Task: among 12 crystals that contain lithium, find one with a mean nearest-neighbour distance of 2.31 Å ± 0.03 Å. Candidates are calculated one by one with PBEsol in VASP. The mean atomic mass, already known, is listed for each candidate:

<table>
<tr><th>candidate</th><th>structure</th><th>mean atomic mass (u)</th></tr>
<tr><td>CsLiSnN2</td><td>P-4m2</td><td>57</td></tr>
<tr><td>BaLiCuO2</td><td>Imma</td><td>48</td></tr>
<tr><td>KLiH2S2</td><td>P-4m2</td><td>19</td></tr>
<tr><td>Li2Si</td><td>R-3m</td><td>14</td></tr>
<tr><td>LiAu2F6</td><td>P321</td><td>57</td></tr>
<tr><td>Li2ZnCdF6</td><td>R3</td><td>31</td></tr>
<tr><td>LiSbF6</td><td>R-3</td><td>30</td></tr>
<tr><td>Ba4LiAuPt2As4</td><td>Imm2</td><td>120</td></tr>
<tr><td>Li6CoSb2</td><td>P-62m</td><td>38</td></tr>
<tr><td>Li8PtO6</td><td>R-3</td><td>23</td></tr>
<tr><td>LiVBr4</td><td>I4_1md</td><td>63</td></tr>
<tr><td>LiAg4F5</td><td>R-3m</td><td>53</td></tr>
</table>

The selection was guided by earlier results for crystals that contain lithium, according to which those with a higher mean atomic mass mostly have a larger mean nearest-neighbour distance.

First run, Ba4LiAuPt2As4: mean nearest-neighbour distance 2.80 Å. To bring the value down, CsLiSnN2 is calculated (mean atomic mass 57 u, lower): 2.30 Å. This result meets the target of 2.31 Å, so the crystal sought has been found, after two runs.